**Selecting from crystals that contain caesium by effective electron mass**

Among 12 crystals that contain caesium, we look for an effective electron mass of 2.2 mₑ, allowing a tolerance of 0.1 mₑ. The effective electron mass is computed with PBEsol in VASP, one candidate at a time. The band gap of each candidate is known from earlier calculations and is listed in the following table.

| candidate | band gap (eV) |
|---|---|
| CsRb3Na2O6 (Pmm2) | 1.0 |
| Cs2SnI4Cl2 (I4/mmm) | 0.4 |
| CsLiO (Cmcm) | 1.6 |
| CsLaAu4O8 (I-4) | 1.3 |
| Cs2AgAuBr6 (I4/mmm) | 0.4 |
| Cs2Rb2Br2O (I4/mmm) | 0.3 |
| Cs2GeCl6 (Fm-3m) | 2.2 |
| CsNaNiF6 (F-43m) | 1.6 |
| CsReO4 (I4_1/amd) | 4.2 |
| CsRb2KZr2F12 (P3m1) | 6.9 |
| Cs2Ge2I3Br3 (Cm) | 0.5 |
| CsLuScAsC (P4_2mc) | 0.5 |

The choice of the next candidate follows a tendency seen in earlier results for crystals that contain caesium, where a larger band gap mostly goes with a larger effective electron mass.

A first calculation for CsLiO yields 0.4 mₑ.

The result lies below the target. Moving to a larger band gap, we calculate CsReO4 (band gap 4.2 eV) and find 2.3 mₑ.

With this result, the crystal sought has been found, after two runs in total.